### Finding the biaxial strain in the (001) plane that gives Y2C3N6 (C2/m) a chosen volume per atom

The task is to find the biaxial strain in the (001) plane at which Y2C3N6 (C2/m) has a volume per atom of 12.15 Å³, to within 0.05 Å³. The calculations use HSE06 in the unnamed plane-wave code. Only the following settings are available for runs: -4.5, -3, -1.5 and 0 %.

The run at -4.5 % comes first and gives 11.82 Å³. The value so far is too low. Since stretching a crystal usually gives it more volume, the next setting should be -1.5 %. The run at -1.5 % gives 12.43 Å³. Drawing a straight line through the last two results, we expect the target near -2.9 %. We run at -3 %, the closest setting available, and obtain 12.13 Å³. This result is close enough to the target of 12.15 Å³, and we stop here after three runs.